# Selecting from crystals of three elements a crystal of given elastic constant C11

Among 13 crystals of three elements, we look for one whose elastic constant C11 comes to 107.97 GPa within 7.00 GPa, calculating the elastic constant C11 with MACE-MPA-0 in MACE 0.3.16 for one candidate after another. Previous calculations have already established the mean nearest-neighbour distance of the candidates, and these values are listed here.

| candidate | structure | mean nearest-neighbour distance (Å) |
|---|---|---|
| Ni3PdSi4 | R3 | 2.372 |
| Rb3LiO2 | Pn-3m | 2.858 |
| Ta2MoN3 | P-62m | 2.040 |
| LiSbO2 | R-3m | 2.350 |
| In4CoAu | R-3m | 2.680 |
| AlNi3Bi | P-6m2 | 2.430 |
| MnZnO2 | I4_1/amd | 2.160 |
| Fe5Rh4Ir | P4/m | 2.609 |
| Pt6SiGe2 | P-6 | 2.492 |
| Al2CoNi | P3m1 | 2.449 |
| LaAlO3 | R-3c | 2.038 |
| CrBe2Co | Heusler | 2.307 |
| Zn3Se2S | I-4m2 | 2.432 |

Earlier results for crystals of three elements show that those with a larger mean nearest-neighbour distance mostly have a lower elastic constant C11. This guides the choice among the candidates. The first candidate is Fe5Rh4Ir, whose elastic constant C11 comes out as 288.52 GPa. The value is above the target, and the next candidate is therefore Rb3LiO2, whose mean nearest-neighbour distance of 2.858 Å is larger. Its result is 64.87 GPa. As the last result is too low, we move to In4CoAu, whose mean nearest-neighbour distance is smaller at 2.680 Å, and obtain 110.06 GPa. This meets the target 107.97 GPa within the tolerance, and the search among the crystals concludes after three runs.